Using SevenNet-0 in SevenNet, I searched for the biaxial strain in the (001) plane that brings the density of PdPtSiGe (Pm) to 10.323 g/cm³, within 0.006 g/cm³. The available settings are 0, +0.5, +1 and +1.5 %. No runs are possible between or beyond these values.

I began with a run at 0 % and got 10.435 g/cm³. The value so far is too high. Since stretching a crystal usually lowers its density, I moved to +0.5 %, which gave 10.399 g/cm³. The last two runs put the target at about +1.56 % on a straight line. At +1.5 %, the nearest available setting, I got 10.322 g/cm³. Since this lies within the tolerance, no further runs were needed. The search took three runs in total.